### Which of the crystals that contain magnesium has the target band gap?

The aim is to find, among 9 crystals that contain magnesium, one whose band gap is 5.7 eV to within 0.1 eV. Each candidate is calculated in turn with PBE0@PBE, using GPAW 26.7.0. All calculations start from structures relaxed with PBE.

Below is the mean atomic mass for all candidates, known before the search starts.

```
candidate   structure  mean atomic mass (u)
Mg3ZnO4         P-43m                 25.29
Mg3Cd3SeS5       P31m                 54.12
Mg2CdAsP         P3m1                 53.38
MgCd3Se4         P3m1                 84.68
MgZnO2          P-4m2                 30.42
SrMgTeSe          R3m                 79.62
MgCdO2           P3m1                 42.18
CsMgCl3      P6_3/mmc                 52.71
Mg3ZnO4          R-3m                 25.29
```

For crystals that contain magnesium, earlier calculations suggest that the mean atomic mass and the band gap tend to move in opposite directions: a higher mean atomic mass mostly means a smaller band gap. That guides which candidate to try. First up is Mg3Cd3SeS5, with a band gap of 3.3 eV. That is too low, so a crystal with a lower mean atomic mass is next: Mg3ZnO4 (R-3m), whose mean atomic mass is 25.29 u. It gives 5.7 eV. That meets the target: Mg3ZnO4 (R-3m) gives 5.7 eV, close enough to 5.7 eV. This took two runs.